Finding the shear strain between [001] and [110] at which NaNbO3 (P4mm) reaches a target minimum direct gap

We want the shear strain between [001] and [110] at which NaNbO3 (P4mm) has a minimum direct gap of 2.659 eV. A tolerance of 0.050 eV is allowed. The runs use PBEsol in VASP 6.6.1. The setting is limited to a fixed set. It can take 0, +1.8, +3.6 and +5.4 %, and nothing in between.

We start at 0 %. The result is 2.568 eV. As the first run was made at an end of the range and fell short, there is just one direction left to explore. Trying +3.6 % gives 2.888 eV. A straight line through the last two runs reaches the target at about +1.0 %. The nearest available setting is +1.8 %. It gives 2.821 eV. No setting meets the target. 0 % and +1.8 % are neighbours, and 2.659 eV lies between their results. Neither result is within the tolerance. The closest is 0 %, with 2.568 eV. A straight line between the two results reaches 2.659 eV at about +0.6 %.

The table lists all runs described above, in the order they were made.

```json
[
  {"strain (%)": 0, "minimum direct gap (eV)": 2.568},
  {"strain (%)": 3.6, "minimum direct gap (eV)": 2.888},
  {"strain (%)": 1.8, "minimum direct gap (eV)": 2.821}
]
```